The task is to find, among 14 crystals that contain vanadium, a crystal whose elastic constant C44 is 74 GPa within 3 GPa. We use PET-OMat-S in UPET and calculate one candidate after the other. From earlier calculations we already know the formation energy of every candidate. Here they are:

```json
[
  {"candidate": "VW3N4 (P3m1)", "formation energy (eV/atom)": -0.339},
  {"candidate": "VWSi (I4mm)", "formation energy (eV/atom)": -0.217},
  {"candidate": "VMnC (I-4m2)", "formation energy (eV/atom)": -0.209},
  {"candidate": "ZrVCo6Ge5 (P-6m2)", "formation energy (eV/atom)": -0.297},
  {"candidate": "TiV3Mo8 (P-4m2)", "formation energy (eV/atom)": 0.274},
  {"candidate": "MgV2C2 (P4mm)", "formation energy (eV/atom)": 0.000},
  {"candidate": "Ta3V8W (R3m)", "formation energy (eV/atom)": -0.121},
  {"candidate": "V3Pd (Cu3Au type)", "formation energy (eV/atom)": 0.016},
  {"candidate": "VW2N3 (P-6)", "formation energy (eV/atom)": -0.522},
  {"candidate": "MgVN2 (P6_3/mmc)", "formation energy (eV/atom)": -0.997},
  {"candidate": "HfVMoC2 (R3m)", "formation energy (eV/atom)": -0.474},
  {"candidate": "TaVC2 (P4/mmm)", "formation energy (eV/atom)": -0.517},
  {"candidate": "V2CoNi2Si4 (P3m1)", "formation energy (eV/atom)": -0.209},
  {"candidate": "V2GeSn (P3m1)", "formation energy (eV/atom)": 0.332}
]
```

We pick candidates with one trend in mind. In earlier results for crystals that contain vanadium, a higher formation energy mostly came with a lower elastic constant C44. Our first run is for TaVC2, which gives 158 GPa. We need a lower result, which points to a higher formation energy. TiV3Mo8, with 0.274 eV/atom, gives 58 GPa. From a linear estimate based on the last two runs, the target should lie at a formation energy near 0.147 eV/atom. The closest candidate left is V3Pd, with 0.016 eV/atom. Its result is 47 GPa. This goes against the rule of thumb: V3Pd takes us further from the target. Clearly the formation energy is not the only factor, and the search goes on. We need a higher result, which points to a lower formation energy. VWSi, with -0.217 eV/atom, gives 78 GPa. Since we are above the target, we move to a higher formation energy and try VMnC, with a formation energy of -0.209 eV/atom. This gives 73 GPa. This lies within the tolerance of the target, so we have found our crystal.